Matching a desired volume per atom within crystals that contain hafnium

To find which of 11 crystals that contain hafnium has a volume per atom of 9.7 Å³ within 0.8 Å³, calculations with PBE in the unnamed plane-wave code were carried out candidate by candidate. Each candidate's mean atomic mass, known beforehand, is shown below.

```json
[
  {"candidate": "HfB2", "structure": "I4/mmm", "mean atomic mass (u)": 66.7},
  {"candidate": "HfB3", "structure": "Im-3m", "mean atomic mass (u)": 52.7},
  {"candidate": "Hf3H2", "structure": "P-3m1", "mean atomic mass (u)": 107.5},
  {"candidate": "Hf5H2", "structure": "I4/m", "mean atomic mass (u)": 127.8},
  {"candidate": "HfH8", "structure": "F-43m", "mean atomic mass (u)": 20.7},
  {"candidate": "SrHfSn3", "structure": "R-3m", "mean atomic mass (u)": 124.4},
  {"candidate": "Hf3F2", "structure": "P4/mmm", "mean atomic mass (u)": 114.7},
  {"candidate": "Hf3H8", "structure": "P6/mmm", "mean atomic mass (u)": 49.4},
  {"candidate": "Hf3C", "structure": "P6_3/mmc", "mean atomic mass (u)": 136.9},
  {"candidate": "HfMo3", "structure": "Cu3Au type", "mean atomic mass (u)": 116.6},
  {"candidate": "KHf2O2", "structure": "P6/mmm", "mean atomic mass (u)": 85.6}
]
```

For crystals that contain hafnium, earlier results indicate that the volume per atom is mostly larger where the mean atomic mass is higher. This was taken into account when the candidates were chosen. The search was begun with Hf3F2, for which 21.3 Å³ was obtained. As the value exceeded the target, HfB2, whose mean atomic mass is lower at 66.7 u, was calculated next and gave 11.7 Å³. A straight line through the last two results places the target at a mean atomic mass of about 56.7 u. Of the remaining candidates, HfB3 comes nearest (52.7 u), and it gave 11.8 Å³. The calculation for HfB3 contradicted the rule of thumb by moving away from the target. Other factors besides the mean atomic mass are therefore involved, and the search was continued. A crystal with a lower mean atomic mass was needed after this high value, and Hf3H8, at 49.4 u, was calculated, giving 10.0 Å³. This crystal is thus the one that was looked for, and no further candidates were calculated.